**Finding a wanted mean nearest-neighbour distance among crystals that contain platinum**

Here we go through 11 crystals that contain platinum, calculating the mean nearest-neighbour distance of one at a time with r2SCAN+SOC in the unnamed plane-wave code, until one reaches 2.74 Å within 0.01 Å.

Each candidate's mean atomic mass is available in advance, as listed below.

```
candidate	mean atomic mass (u)
Pt3Ru (P4/mmm)	171.58
YPtSb (half-Heusler)	135.25
PtGeTeSe (P4/mmm)	118.57
Au3Pt (I4/mmm)	196.50
Cu2Pt (Cmcm)	107.39
Cu3Pt (Fm-3m)	96.43
PtSe2 (Pnnm)	117.67
PtRh3 (I4/mmm)	125.95
Pt3Ge (I4/mcm)	164.47
Pt3Ir (P4/mmm)	194.37
PtIrWMo (Pmmm)	166.77
```

Among crystals that contain platinum, a higher mean atomic mass has in earlier results mostly gone with a larger mean nearest-neighbour distance, and we use this to pick the next candidate.

The first candidate is Pt3Ge, and its mean nearest-neighbour distance comes out as 2.56 Å. The result is below the target. Next is Au3Pt, with a higher mean atomic mass of 196.50 u, which gives 2.85 Å. From the last two results, a linear estimate suggests a mean atomic mass of about 184.35 u. We take Pt3Ir, the nearest remaining crystal at 194.37 u, and get 2.74 Å. This crystal is the one we were looking for.